The aim is to locate the biaxial strain in the (0001) plane for which the in-plane stress of Al3Ga2BN6 (P31m) comes to 5.0 GPa within 1.0 GPa, using PET-OMAD-S in UPET. Only -2, -1, +1 and +2 % are available as settings for the runs.

At −2 %, the first result is −10.8 GPa.

The value so far is too low, and since more stretching needs more tensile stress, the next setting to try is +1 %, which gives 4.7 GPa.

The result is within the tolerance, which ends the search after two runs.